This search looks among 15 crystals that contain silicon for a mean nearest-neighbour distance of 1.9404 Å within 0.0400 Å. Candidates are taken one by one, and each is calculated with PBEsol in GPAW. We already have the mean atomic mass for each crystal, as follows.

```
candidate,structure,mean atomic mass (u)
Pt2Si,P-62m,139
Si2GeSnO8,P1,31
ZrNi6Si4,P-6m2,51
Si5Ge3,P-43m,45
NiIrSi,half-Heusler,93
CaScSi,P4/nmm,38
Pd8SiPb3,P-6m2,125
Cr6AlSiC4,P-6m2,35
Si2Ge3SnC6,Cm,39
Zr2SiGe3,C2,71
FeSi2,P4/mmm,37
TiCoNi2Si4,Pm,42
HfSi3N4,P4/mmm,40
BaSi2,CdI2 type,64
HfSi2GeO8,P3,36
```

For crystals that contain silicon, earlier results suggest that the mean nearest-neighbour distance is mostly larger where the mean atomic mass is higher. We use this as a guide.

Si5Ge3 is the first candidate. Its result is 2.3797 Å. Since the result is above the target, the next candidate should have a lower mean atomic mass. We choose Si2GeSnO8 (31 u), which gives 1.6942 Å. A linear estimate from the last two results places the target near a mean atomic mass of 36 u. The nearest remaining candidate is HfSi2GeO8 (36 u), which yields 1.6671 Å. The result for HfSi2GeO8 moved away from the target, against the rule of thumb, so the mean atomic mass is not the only factor. We continue the search. Because the last result is too low, the next choice is HfSi3N4, a crystal with a higher mean atomic mass (40 u). It gives 1.9659 Å. The result is within the tolerance, so this is the crystal we were looking for.